Runs with rigid-ion Morse in LAMMPS were made to find the biaxial strain in the (100) plane at which MgZnO2 (P-4m2) had a volume per atom of 12.034 Å³, within 0.020 Å³. Runs were possible only at the following settings: -1.2, 0, +1.2 and +2.4 %.

At 0 %, the first run gave 11.883 Å³.

The run left the value too low. As stretching a crystal usually gives it more volume, the setting was moved to +1.2 %, and the result was 12.032 Å³. The result lay close enough to the target of 12.034 Å³, so the search stopped here.